This section looks for the pressure that gives In2SbP (R3m) a lattice parameter c of 21.2201 Å, within 0.0500 Å. All runs use MACE-MPA-0 in MACE 0.3.16. Calculations are available only at 0, 2, 4, 6 and 8 GPa.

A first calculation at 0 GPa yields 21.8373 Å.
A result that is too high calls for a change of setting. The change is chosen because pressure usually shortens the lattice parameters. 2 GPa is taken next. It yields 21.5009 Å.
By a straight line through the last two results, the target lies at about 3.7 GPa. Of the available settings, 4 GPa is nearest. It yields 21.2215 Å.
The target of 21.2201 Å is reached within the tolerance. The search ends after three runs.